This search determines the biaxial strain in the (001) plane that gives W2Se3S (P2/m) a minimum direct gap of 1.207 eV within 0.009 eV. Each run is a PBE+D3(BJ) calculation in GPAW 26.7.0. The available settings are limited to -1, 0, +1 and +2 %.

The first run, at +2 %, gives 1.259 eV. The first run used the setting at one end of the range. Its value was too high. Only settings on one side are left, so +1 % is next. It gives 1.203 eV.

This is within the tolerance, and the search ends here. The exact target of 1.207 eV lies at about +1.07 % when interpolated between the runs.